Among 10 sheets that contain germanium, a crystal is sought whose electron affinity equals 4.207 eV, within 0.060 eV. Each candidate is calculated in turn with rev-vdW-DF2 in VASP. Earlier calculations give the band gap of each candidate, as listed below.

<table>
<tr><th>candidate</th><th>form</th><th>band gap (eV)</th></tr>
<tr><td>Al2Ge2S5</td><td>single layer</td><td>0.15</td></tr>
<tr><td>Ge2IN</td><td>2 layers</td><td>0.83</td></tr>
<tr><td>GePbO2</td><td>single layer</td><td>2.38</td></tr>
<tr><td>GeSnS3</td><td>single layer</td><td>1.82</td></tr>
<tr><td>GePbS3</td><td>2 layers</td><td>1.87</td></tr>
<tr><td>Sc2Ge2S5</td><td>single layer</td><td>1.06</td></tr>
<tr><td>Ge4SeS3</td><td>single layer</td><td>1.14</td></tr>
<tr><td>GeI2</td><td>2 layers</td><td>2.04</td></tr>
<tr><td>GeBi2Te4</td><td>parallel, Te over Bi</td><td>0.73</td></tr>
<tr><td>Ge2PBr</td><td>2 layers</td><td>1.17</td></tr>
</table>

Guided by earlier results for sheets that contain germanium, in which a larger band gap mostly came with a smaller electron affinity, the search picks its candidates accordingly. The first candidate is GeBi2Te4, with a calculated electron affinity of 4.399 eV. Since the result exceeds the target, the next candidate is Ge2IN, with a larger band gap of 0.83 eV. Its result is 4.406 eV. For Ge2IN, the result departs from the target instead of approaching it, so the band gap alone does not decide the outcome. The search goes on. Because the last result is too high, Sc2Ge2S5 is chosen next for its larger band gap, 1.06 eV. It yields 5.184 eV. Against expectation from the band gap, the value for Sc2Ge2S5 lies further from the target. Other factors evidently play a part, and the search continues. A larger band gap is needed after this high result, and GePbS3, at 1.87 eV, is calculated next, giving 4.208 eV. That crystal meets the target of 4.207 eV, and the search stops here.